Maximum zone-centre phonon frequency without LO shift among elemental crystals

We search 9 elemental crystals for a maximum zone-centre phonon frequency without LO shift of 1286.1 cm⁻¹, within 10.0 cm⁻¹, calculating one candidate at a time with PBE in the unnamed code. For each candidate, the bulk modulus from earlier calculations is given in the table.

\begin{tabular}{lrr}
\hline
candidate & structure & bulk modulus (GPa) \\
\hline
Rh & hcp & 255.80 \\
Si & diamond & 88.75 \\
Sb & R-3m & 33.86 \\
Pd & hcp & 166.61 \\
Sn & diamond & 35.88 \\
Fe & hcp & 291.88 \\
Ge & diamond & 58.77 \\
C & diamond & 432.75 \\
Ti & hcp & 111.95 \\
\hline
\end{tabular}

For elemental crystals, earlier results indicate that the maximum zone-centre phonon frequency without LO shift is mostly higher where the bulk modulus is higher. The choice of candidates follows this.

The first candidate is Fe, with a maximum zone-centre phonon frequency without LO shift of 324.5 cm⁻¹.

The value is too low, so we turn to C, whose bulk modulus is higher at 432.75 GPa. Its result is 1289.4 cm⁻¹.

This crystal satisfies the tolerance and is the one looked for, and the search concludes after two runs.